Finding the share of Zr replaced by Ti at which ZrH2 (I4/mmm) reaches a set entropy at 298 K

Search over share of Zr replaced by Ti for ZrH2 (I4/mmm). Target entropy at 298 K: 9.5 J/(K·mol of atoms) within 0.1 J/(K·mol of atoms). Each run is a PBEsol calculation in VASP. The choice is limited to 0, 25, 75 and 100 %. Runs at other settings are not possible.

Run 1, at 25 %: 10.8 J/(K·mol of atoms). Above target. With one point the trend is unknown, so 100 % is tried next. Result: 8.9 J/(K·mol of atoms).

Drawing a straight line through the two latest runs points to about 76 %. So the next run is at 75 %, which gives 9.6 J/(K·mol of atoms). This is close enough. The search is complete after three runs.

The table below gives every run described above, in order.

```
share replaced (%),entropy at 298 K (J/(K·mol of atoms))
25,10.8
100,8.9
75,9.6
```